We want to find the share of Sc replaced by Lu at which the maximum zone-centre vibration frequency of ScAuSn (half-Heusler) reaches 209.62 cm⁻¹, within 1.00 cm⁻¹. To answer this, we run calculations with PBE in the unnamed code. For this question, the available settings are 0, 25, 50, 75 and 100 %, and we cannot compute any values in between.

The search starts at 100 %, where the result is 150.84 cm⁻¹. I start at one end of the range, and the result falls short. This leaves settings on one side only. With 50 %, the value becomes 209.48 cm⁻¹. The search stops here, with two runs in total, because this value matches 209.62 cm⁻¹ closely enough.